Goal: find among 15 crystals of two elements a crystal whose mean nearest-neighbour distance is 2.58 Å, within 0.06 Å. Each candidate was calculated separately with revPBE in SIESTA. Each candidate's mean atomic mass was available before the search:

```
candidate    structure  mean atomic mass (u)
TaNb         CsCl type                136.93
ZnF2          P4_2/mnm                 34.46
AlCu              R-3m                 45.26
CaBi3       Cu3Au type                166.75
TiZn         CsCl type                 56.62
TaC          NiAs type                 96.48
NbC          rock salt                 52.46
SiO2            P3_121                 20.03
Li3Hg            Fm-3m                 55.35
ReW3             Pm-3n                184.43
HfO2            P3_121                 70.16
NbV          CsCl type                 71.92
TaC        zinc blende                 96.48
CaPb3       Cu3Au type                165.42
InSi         rock salt                 71.45
```

Earlier results for crystals of two elements showed that those with a higher mean atomic mass mostly have a larger mean nearest-neighbour distance. This guided the choice of candidates.

1. The search began with ZnF2. Its mean nearest-neighbour distance was 2.10 Å.
2. Since the result was too low, we chose NbV, with a higher mean atomic mass (71.92 u). Its result was 2.76 Å.
3. A straight line through the last two results put the target at a mean atomic mass of about 61.70 u. The nearest remaining candidate was TiZn (56.62 u), which gave 2.74 Å.
4. Since the result was too high, we chose AlCu, with a lower mean atomic mass (45.26 u). Its result was 2.63 Å.

This crystal met 2.58 Å, which ended the search after four runs.